Calculations with PET-OMat-S+D3(BJ) in UPET are run on one candidate at a time to find which of 14 crystals that contain silicon has a transverse speed of sound of 3.78 km/s, within 0.10 km/s. Values of the volume per atom for all candidates, taken from earlier calculations, appear in the following table.

```
candidate              volume per atom (Å³)
ZrPtSi (half-Heusler)                18.606
AgSi2P3 (Imm2)                       19.007
HfNiSi (half-Heusler)                15.552
Cu4SiCS6 (C2)                        17.276
Zr3Si3N8 (P-6)                       13.459
SiGeO4 (Cmmm)                         8.712
AuSi2P3 (Imm2)                       18.820
ZrHf3Si4S4 (I4mm)                    16.258
SiGe5N8 (I-4)                        11.106
SrCa2MgSi2 (Pmc2_1)                  25.517
Hf3Si3N8 (P-6)                       13.397
Si5SnN8 (Pm)                         11.292
CuSi2P3 (Imm2)                       17.490
Cu2HgSiTe4 (Ama2)                    27.507
```

In earlier results for crystals that contain silicon, a lower transverse speed of sound mostly appears together with a larger volume per atom, and the search used this relation to decide which candidates to calculate.

Calculating SiGeO4 first yields a transverse speed of sound of 5.33 km/s.

That result is too high, so the next candidate is a crystal with a larger volume per atom: ZrHf3Si4S4, whose volume per atom is 16.258 Å³. It gives 3.73 km/s.

With this the search ended, since this crystal meets the target of 3.78 km/s, after two runs in total.